For FeNi3 (Cu3Au type), I'm looking for the strain along [110] under uniaxial stress that gives a mean nearest-neighbour distance of 2.4238 Å ± 0.0040 Å, using SevenNet-0 in SevenNet 0.13.0. For this check, the available settings are -3, -2, -1 and 0 %, so the answer has to come from one of those.

Starting point -1 %, result 2.4744 Å.

Stretching a crystal usually moves its atoms apart. Given that the value is too high, -3 % is the sensible next setting, and it gives 2.4244 Å. Close enough to the target of 2.4238 Å. Done after two runs.